## Finding a given band gap among crystals of space group P3m1 that contain selenium

Search among 9 crystals of space group P3m1 that contain selenium for a band gap of 0.53 eV (tolerance 0.04 eV). Each candidate run separately, PBEsol in VASP 6.6.1.

From earlier calculations, formation energy is already available for each candidate:

| candidate | formation energy (eV/atom) |
|---|---|
| YAgSe2 | -1.1972 |
| Mn4Hg2TeSe5 | -0.1535 |
| InBiSe | -0.1499 |
| ZrHfVSe6 | -0.8106 |
| Zn3Pb3SeS5 | -0.4971 |
| Cd2Hg2Te3Se | -0.2576 |
| HgPb2Te2Se | -0.1610 |
| CaZnCdSe3 | -0.9174 |
| Pb2TeSe | -0.2918 |

The choice of candidates relies on earlier results for crystals of space group P3m1 that contain selenium, in which a higher formation energy has mostly come with a smaller band gap.

YAgSe2 first. Result 1.52 eV. Above target, so higher formation energy next: Zn3Pb3SeS5, formation energy -0.4971 eV/atom, gives 0.53 eV. This crystal fits. No further candidates checked.